**Setting the band gap of SrSe (rock salt) by adjustment of share of Se replaced by S**

The objective is a band gap of 2.076 eV for SrSe (rock salt), to within 0.010 eV, by adjusting the share of Se replaced by S. Each run is a PBEsol calculation in VASP. Only the following settings can be evaluated: 0, 25, 50, 75 and 100 %.

At 0 %, the initial run gives 2.024 eV.

The opening run was placed at the end of the range and returned a value below the target. This leaves candidate settings on one side only. The run at 50 % follows and yields 2.130 eV.

Using a linear estimate from the last two runs, the target lies at about 25 %. The nearest available setting, 25 %, gives 2.079 eV.

The result is close enough to the target, and the search stops after three runs.